From a set of 12 crystals of space group Pmc2_1 that contain silicon, a crystal with a longitudinal speed of sound of 6.224 km/s, within 0.050 km/s, is to be found by successive SevenNet-0 calculations with SevenNet. Earlier calculations provide the mean nearest-neighbour distance of every candidate, and these values are collected below.

```
candidate,mean nearest-neighbour distance (Å)
CoNi3Si2,2.309
TiRu2MoSi2,2.467
Pd2SiGe,2.479
Rh2SiGe,2.442
TiNi2MoSi2,2.385
CoNiSiGe,2.338
VNiRu2Si2,2.443
ZrWSi2,2.581
VCo2NiSi2,2.303
Mg3CoSi2O8,1.774
TiWSi2,2.527
VWSi2,2.446
```

For crystals of space group Pmc2_1 that contain silicon, it is known from earlier results that the longitudinal speed of sound is mostly lower where the mean nearest-neighbour distance is larger. This relation is applied when candidates are chosen.

Calculation of the first candidate, CoNiSiGe, gives 5.505 km/s. The value falls short of the target, so a candidate with a smaller mean nearest-neighbour distance is chosen. For VCo2NiSi2 (2.303 Å), 6.192 km/s is obtained. A value of 6.192 km/s is obtained for VCo2NiSi2, which meets the target of 6.224 km/s, and the search is concluded after two runs.